Goal: a minimum direct gap of 0.790 eV, to within 0.100 eV. The candidates are 16 crystals of space group Cm. HSE06 calculations in VASP are run for one at a time. The geometry was not relaxed here. That step used r2SCAN beforehand. The mean atomic mass of each candidate is already known:

```
candidate   mean atomic mass (u)
AlGaIn2As4                    78
ZrTi2Pb3O9                    64
Si10GeSn                      39
YSc4AlN6                      32
B3SbAsP                       43
YSc4InN6                      39
In8AsP7                       76
BaSrP2O6                      38
Sc2AlInN4                     36
Cd2TeS                        96
MgVAsO6                       27
LuScC3N6                      31
Ge2Bi2Te4S                   123
Sc2Cd3SnO8                    48
In5SbAs3P                     95
YSc4GaN6                      35
```

Among crystals of space group Cm, a higher mean atomic mass mostly goes with a smaller minimum direct gap. Earlier results show this. We use it to pick the next candidate.

First up: ZrTi2Pb3O9, with a minimum direct gap of 3.918 eV.

The value is above the target. Next is Ge2Bi2Te4S, with a higher mean atomic mass of 123 u. It gives 0.880 eV.

The search ends with Ge2Bi2Te4S. Its value of 0.880 eV lies within the tolerance. Total: two runs.